We want the pressure at which ZrC (NiAs type) has a maximum zone-centre phonon frequency without LO shift of 652.14 cm⁻¹, with a tolerance of 3.00 cm⁻¹. Each run is an r2SCAN calculation in the unnamed code. The available settings are 0, 5, 10 and 15 GPa. Values between them cannot be run.

The first setting tried is 0 GPa, which gives 615.33 cm⁻¹.

The result of the first run, made at the edge of the range of settings, was below the target. This leaves settings on one side only. Of these, 10 GPa is run next, with the result 652.32 cm⁻¹. The value is close enough to the target of 652.14 cm⁻¹, so no further run is needed.